The aim is to find, among 11 crystals of two elements, one with a volume per atom of 21.05 Å³, to within 0.90 Å³. Candidates are calculated one after another with PBE, using VASP. For every candidate the mean atomic mass is known in advance. It is given in the table below.

\begin{tabular}{lr}
\hline
candidate & mean atomic mass (u) \\
\hline
Pd2Cl (I4/mmm) & 83 \\
TiC3 (Cu3Au type) & 21 \\
RuSi6 (Cmmm) & 39 \\
Zn3Se (P6\_3/mmc) & 69 \\
CdI2 (fluorite) & 122 \\
SbC2 (fluorite) & 49 \\
NbCu2 (cubic Laves) & 73 \\
Zn2Sb (I4\_1/amd) & 84 \\
GaO2 (P2\_1/c) & 34 \\
Y3F2 (R-3m) & 61 \\
Zr2B (rutile) & 64 \\
\hline
\end{tabular}

For crystals of two elements, earlier results suggest that mean atomic mass and volume per atom rise together: a higher mean atomic mass usually means a larger volume per atom. This is how the candidates are chosen.

The search begins with TiC3, whose volume per atom is 8.18 Å³.

That is below the target, so the next candidate has a higher mean atomic mass: Y3F2, at 61 u. It gives 20.69 Å³.

So this crystal meets the target 21.05 Å³, and no further candidates need to be checked.